**Finding the right number of layers for the minimum direct gap of SnS2 (CdI2 type)**

The minimum direct gap of SnS2 (CdI2 type) should come to 1.684 eV, within 0.007 eV. The question is which number of layers achieves this, and PBE+D3(BJ) calculations in VASP 6.6.1 settle it. The calculations could be run only at 1, 2, 3 and 4 layers.

At 1 layer, the first calculation yields 1.834 eV.

The first run sat at one end of the range of settings, and its result came out too high. That leaves settings on one side only. The next run, at 2 layers, gives 1.733 eV.

The last step went the right way, but not far enough. The next run goes further, to 4 layers, and gives 1.685 eV.

The value falls within the tolerance. With three runs, the search is complete.